Which biaxial strain in its plane gives PdPtS4 (single layer) an effective electron mass of 0.423 mₑ, within 0.003 mₑ? We find out by calculation with rev-vdW-DF2 in CP2K 2026.2. Only the settings -3, 0, +1.5 and +3 % are open to us.

The first run, at 0 %, gives 0.428 mₑ.

We are above the target. To learn the direction, a second run is needed. At +1.5 % it gives 0.421 mₑ. The target was 0.423 mₑ. This result lies within the tolerance, so we stop after two runs.